Here we search for the biaxial strain in the (0001) plane that gives Ag (hcp) a Drude plasma energy of 9.068 eV, within 0.006 eV, using PBEsol in the unnamed code. Keep in mind that runs can be done at -0.5, 0, +0.5 and +1 % and nowhere in between.

A first run at 0 % gives 9.027 eV. This is below the target, but one point does not give a direction. A second run at -0.5 % gives 9.069 eV. That is close enough to the target of 9.068 eV, and we are done after two runs. For exactly 9.068 eV, interpolation between the runs gives about -0.488 %.